# Finding the share of Ru replaced by Ge for a target mean nearest-neighbour distance in TiRu3O8 (Immm)

The goal is the share of Ru replaced by Ge at which TiRu3O8 (Immm) has a mean nearest-neighbour distance of 1.9093 Å, to within 0.0030 Å. Runs use SevenNet-0 in SevenNet. The calculations can be run at 0, 33.3, 66.7 and 100 % and at no other settings.

The search begins at 66.7 %, with a result of 1.9175 Å. Too high, but one run alone gives no direction. A second run at 0 % gives 1.9746 Å. Wrong direction. A run at 100 %, on the opposite side, yields 1.9102 Å. That is close enough to the target of 1.9093 Å, and no further runs are needed.